**Volume per atom of Si2GeC (P-4m2) as a function of biaxial strain in the (001) plane**

This section determines, by LDA calculations in SIESTA, the biaxial strain in the (001) plane that brings the volume per atom of Si2GeC (P-4m2) to 14.63 Å³ within 0.03 Å³. Runs can be performed at -2, -1, 0, +1 and +2 %, and at no other setting.

The first run, at 0 %, gives 14.80 Å³. It is known that stretching a crystal usually gives it more volume. With the present value too high, the next run uses -2 % and gives 14.45 Å³.

A straight line through the last two runs reaches the target at about -1.0 %. The nearest available setting is -1 %, which gives 14.61 Å³. With this result the target of 14.63 Å³ is reached within the tolerance, and the search stops.